The question considered here is which of 14 crystals of three elements has a band gap of 4.657 eV, within 0.200 eV. The band gap is calculated for one candidate at a time with GLLB-SC in GPAW 26.7.0. Before these calculations, the structures were relaxed with a different method, r2SCAN.

The candidates, together with their known mean atomic mass, are as follows:

```json
[
  {"candidate": "AlB2N3", "structure": "Imm2", "mean atomic mass (u)": 15.10},
  {"candidate": "CsSnI3", "structure": "cubic perovskite", "mean atomic mass (u)": 126.46},
  {"candidate": "Tl3AsSe3", "structure": "R3m", "mean atomic mass (u)": 132.14},
  {"candidate": "BaCN2", "structure": "R-3m", "mean atomic mass (u)": 44.34},
  {"candidate": "Zr3Si3N8", "structure": "R3", "mean atomic mass (u)": 33.57},
  {"candidate": "GaAlSb2", "structure": "P-4m2", "mean atomic mass (u)": 85.06},
  {"candidate": "HfTiO4", "structure": "P4/nbm", "mean atomic mass (u)": 48.39},
  {"candidate": "CaMg2Sb2", "structure": "P-3m1", "mean atomic mass (u)": 66.44},
  {"candidate": "Al2BSb3", "structure": "I-4m2", "mean atomic mass (u)": 71.68},
  {"candidate": "Ga3InN4", "structure": "I-42m", "mean atomic mass (u)": 47.50},
  {"candidate": "CaHgF4", "structure": "P4/mmm", "mean atomic mass (u)": 52.78},
  {"candidate": "GaBAs2", "structure": "R3m", "mean atomic mass (u)": 57.59},
  {"candidate": "Ca3SiSe", "structure": "Imma", "mean atomic mass (u)": 45.46},
  {"candidate": "CdPb3Te4", "structure": "C2/m", "mean atomic mass (u)": 155.55}
]
```

The selection is guided by a trend found earlier for crystals of three elements: those with a higher mean atomic mass tend to have a smaller band gap. Al2BSb3 is calculated first and gives 0.248 eV. This is too low, so a crystal with a lower mean atomic mass is taken next: AlB2N3, whose mean atomic mass is 15.10 u. It gives 5.405 eV. On a linear estimate from the two most recent results, the target corresponds to a mean atomic mass near 23.31 u. The closest remaining candidate is Zr3Si3N8, at 33.57 u. Its result is 4.542 eV. This crystal therefore meets the requirement, and the search ends.